At what pressure would the density of Ba2ZrTiO6 (Pmm2) reach 6.053 g/cm³, within 0.020 g/cm³? Calculations with PBE in the unnamed code were used to find out. Only a fixed set of settings was available for the simulations: 0, 3, 6, 9 and 12 GPa.

Starting at 0 GPa, the calculation returned 5.934 g/cm³.

The value so far was too low. Since pressure raises the density, the next run used 6 GPa, which gave 6.183 g/cm³.

A straight line through the last two runs reached the target at about 2.9 GPa. The nearest available setting was 3 GPa, which gave 6.064 g/cm³.

With that, the target of 6.053 g/cm³ was met, and the search stopped.